### Volume per atom of Rb3NaMg4F12 (Im-3m) and the biaxial strain in the (111) plane required for a given value

The volume per atom of Rb3NaMg4F12 (Im-3m) is to be brought to 14.083 Å³, within 0.020 Å³, by adjusting the biaxial strain in the (111) plane. Each run is a PET-OMat-S calculation in UPET. Calculations are available at the following settings only: 0, +0.75, +1.5 and +2.25 %.

The search begins at 0 %, which gives 13.643 Å³. The last value was too low, and stretching a crystal usually gives it more volume. Accordingly, +1.5 % is tried next and yields 13.930 Å³. Linear estimation from the last two runs suggests +2.30 %. Taking the nearest available setting, +2.25 %, one obtains 14.078 Å³. That result lies within the tolerance, and the search is complete.